Among 9 films that contain chromium, we want the one whose net spin moment per atom lies within 0.05 μB of 1.04 μB. We calculate the net spin moment per atom for one candidate at a time with PBE, using VASP 6.6.1. For each candidate we already have the mean nearest-neighbour distance from previous calculations, as listed here:

```
candidate,crystal structure,film,mean nearest-neighbour distance (Å)
CrTe(10-10),NiAs type,14.3 Å,2.8369
CrSi(001),P2_13,4.6 Å,2.2620
CrMoO4(100),Cmmm,13.0 Å,1.8908
CrNiTe2(010),Imm2,5.7 Å,2.6473
Cr2SbAs(11-20),P-6m2,3.8 Å,2.5333
CrSb2(010),Pnnm,13.8 Å,2.7309
CrAuS2(11-20),R-3m,7.1 Å,2.3114
VCr2Te4(001),C2/m,12.3 Å,2.6717
TiCrO4(010),Cmmm,9.7 Å,1.8881
```

Among films that contain chromium, a larger mean nearest-neighbour distance has mostly gone with a larger net spin moment per atom in earlier results, and this guides which candidate to try next. We start with CrMoO4(100). It gives 0.46 μB. Since the value is too low, the next choice is CrSi(001), whose mean nearest-neighbour distance of 2.2620 Å is larger. It yields 0.00 μB. The result for CrSi(001) moved away from the target, against the rule of thumb, so mean nearest-neighbour distance is not all that counts. The search continues. Since the value is too low, the next choice is CrSb2(010), whose mean nearest-neighbour distance of 2.7309 Å is larger. It yields 1.03 μB. That meets the requirement, and this crystal is the one the search was after. The search took three runs.